Suppose we need a crystal with a mean nearest-neighbour distance of 1.81 Å, within 0.02 Å, and we have 15 crystals of space group Pm to choose from. The mean nearest-neighbour distance is calculated with LDA in SIESTA, one candidate at a time. The following table lists the candidates together with their mean atomic mass, which is already known.

```
candidate,mean atomic mass (u)
Hf3IrSi4,105.0
SiGe5N8,35.9
Mo4SeS7,57.3
TaSn3Te3Se5,109.6
Pd3IrSi4,78.0
TiNi2PtSi4,59.1
ZrTa3Si4,93.3
HfTi3Si3Ge,59.9
ZrNb3Si4,60.3
ZrHfTe2SeS,106.0
CoPtIr2Si4,93.8
GaInAsP,72.6
NiRuSiGe,65.1
Ni2Mo2SiGe3,69.4
Co3IrSi4,60.2
```

We can let earlier results guide the search. Among crystals of space group Pm, those with a higher mean atomic mass have mostly also shown a larger mean nearest-neighbour distance. For NiRuSiGe, the first candidate, the result is 2.34 Å. The result is too high. Following our rule, we turn to SiGe5N8, which has a lower mean atomic mass of 35.9 u, and obtain 1.80 Å. Since this result falls within the tolerance, we have found the crystal that matches 1.81 Å, after two runs.